At what biaxial strain in the (001) plane does the mean nearest-neighbour distance of HfTiCN (P4/mmm) equal 2.181 Å to within 0.001 Å? This is determined by r2SCAN calculations in VASP 6.6.1. Runs can be performed at -1, 0, +1 and +2 %, and at no other setting.

Run 1: at +1 %, result 2.190 Å. This is too high. A single run does not show the direction of change, so a second run is made at 0 %, giving 2.198 Å. A straight line through the two most recent runs puts the target at roughly +2.1 %. The next run uses +2 %, the closest possible setting, and yields 2.181 Å. With this result the target of 2.181 Å is reached within the tolerance, and the search stops.